The question addressed was at what thickness of a film with (100) faces the electron affinity of Li2HfO3 (C2/m) would be 1.86 eV, with a tolerance of 0.01 eV. It was answered by a series of rVV10 calculations in VASP. The atomic positions and cell shapes were taken from an earlier relaxation with LDA. Runs were possible only at the following settings: 4.7, 9.3, 14 and 18.7 Å.

The initial setting was 18.7 Å, for which 1.93 eV was obtained. Because the opening run sat at an extreme of the range and its result exceeded the target, the search continued from the one side left open. Setting 14 Å was tried next and yielded 1.91 eV. The last step had gone in the right direction but not far enough, so the next run was made further on, at 4.7 Å. It gave 1.72 eV. The results at 4.7 Å and 14 Å bracketed the target. A run at 9.3 Å, which lay between them, gave 1.85 eV. The value was within the tolerance, so the search concluded after four runs.

The runs were made in the order shown in the table below.

\begin{tabular}{lr}
\hline
thickness (Å) & electron affinity (eV) \\
\hline
18.7 & 1.93 \\
14 & 1.91 \\
4.7 & 1.72 \\
9.3 & 1.85 \\
\hline
\end{tabular}